A series of PBEsol calculations in VASP was undertaken to establish the strain along [1-100] under uniaxial stress at which the density of WSiC2 (R3m) lies within 0.005 g/cm³ of 8.420 g/cm³. Calculations can be carried out only at the following settings: -0.8, 0, +0.8 and +1.6 %.

The initial run was made at 0 % and produced 8.490 g/cm³.

Because stretching a crystal usually lowers its density, a value that is too high indicates which side of the range to pursue. The run at +1.6 % was chosen on that basis and yields 8.422 g/cm³. The result is within the tolerance, so no further runs are required.